The question is at which biaxial strain in the (001) plane the density of Ga2InBi2P (I-4m2) reaches 6.504 g/cm³, within 0.020 g/cm³. I answer it with PBEsol calculations in VASP. The settings open to me are -3, -1.5, 0, +1.5 and +3 %. Nothing in between can be run.

Starting point: 0 %, with a result of 6.656 g/cm³.

The value so far is too high. Since stretching a crystal usually lowers its density, I moved to +3 %, which gave 6.492 g/cm³. That meets the target within tolerance. I ended the search after two runs.